Which of the crystals of space group P-6m2 that contain nitrogen has the minimum direct gap we want

Which of these 11 crystals of space group P-6m2 that contain nitrogen has a minimum direct gap of 2.2 eV, within 0.1 eV? We'll check them one by one, using r2SCAN in VASP.

We don't have to calculate the mean atomic mass. It's already known for every candidate:

```
candidate	mean atomic mass (u)
Sc3GaN4	32.58
La2HfSe2N2	91.75
La2HfS2N2	78.35
ScAlN2	24.99
MoN2	41.32
WN2	70.62
GaInN2	53.14
GaAlN2	31.18
Al2GaInN4	36.82
Lu2ZrS2N2	76.19
La2ZrS2N2	65.88
```

Earlier results for crystals of space group P-6m2 that contain nitrogen show a pattern. Those with a higher mean atomic mass mostly have a smaller minimum direct gap. We use that to pick the next candidate. Let's begin with La2HfS2N2. We get 0.4 eV. Below target. Next is ScAlN2, whose mean atomic mass is lower, at 24.99 u. We get 2.3 eV. So this is the crystal we were looking for.